We sought, among 12 crystals of space group R3m, a crystal with a minimum optical phonon frequency of 17 cm⁻¹ to within 2 cm⁻¹. Candidates were calculated one after another with PET-OMat-S+D3(BJ) using UPET. Earlier calculations provide the volume per atom for all candidates, as summarised below.

```
candidate    volume per atom (Å³)
BiSbTe3                     32.88
Sb3AsTe4Se2                 28.95
BiSbS3                      24.67
InBSbP                      21.58
Ga3In2N5                    13.18
BiSbSe3                     27.37
Cd2AsBr                     30.89
Ga2O3                       10.49
Zn2NCl                      16.58
Hf2AgIrSn2                  21.43
ScSb3Te2Se4                 27.42
In7Sb3As4                   31.30
```

Among crystals of space group R3m, a larger volume per atom has mostly been found together with a lower minimum optical phonon frequency in earlier results, and the selection of candidates was guided accordingly. For Hf2AgIrSn2, the first candidate, the calculation yields 68 cm⁻¹. To lower the result, we selected a crystal with a larger volume per atom: In7Sb3As4, at 31.30 Å³. Its calculation yields 18 cm⁻¹. The result lies within the tolerance, and this crystal is therefore the one sought.